Which of 9 crystals that contain silver has a density of 6.541 g/cm³, within 0.300 g/cm³? The density is calculated with r2SCAN in VASP 6.6.1, one candidate at a time.

The mean atomic mass of each candidate is already known. The table lists it.

```
candidate      structure  mean atomic mass (u)
Ga4Ag3              Amm2                 86.07
AgPtBi2            P-3m1                180.23
NaAg3Ge2S6            P1                 57.02
Cs2AgSbCl6         Fm-3m                 70.81
GaAgTe2             P3m1                108.20
NaAgCl2           P4/mmm                 50.44
KAgO        half-Heusler                 54.32
AlAgRe2           P4/mmm                126.82
Zn2GaAgS4           Aem2                 54.57
```

The choice follows a trend seen in earlier results for crystals that contain silver. Those with a higher mean atomic mass mostly have a higher density. KAgO is calculated first. It gives 4.965 g/cm³. Since the result is too low, Cs2AgSbCl6 comes next. Its mean atomic mass of 70.81 u is higher. The calculation gives 3.846 g/cm³. The calculation for Cs2AgSbCl6 moved away from the target. So the rule based on the mean atomic mass does not always hold. The search proceeds. Since the result is too low, GaAgTe2 comes next. Its mean atomic mass of 108.20 u is higher. The calculation gives 6.585 g/cm³. The crystal matches the target within the tolerance. The search ends.